The aim is to find the strain along [110] under uniaxial stress at which AlP (zinc blende) has a maximum zone-centre phonon frequency without LO shift of 462 cm⁻¹, to within 1 cm⁻¹. I use r2SCAN+D3(BJ) in GPAW. Runs are available at -4.5, -3, -1.5 and 0 % and at no other settings.

I start at 0 % and obtain 445 cm⁻¹.
My first run used the setting at one end of the range, and its result came out too low. That leaves only settings on one side, so I ran -3 % next, which gives 456 cm⁻¹.
From a straight line through the last two points, the target lies at roughly -4.6 %. I use -4.5 % and get 462 cm⁻¹.
It matches the target of 462 cm⁻¹ within the tolerance. Search complete.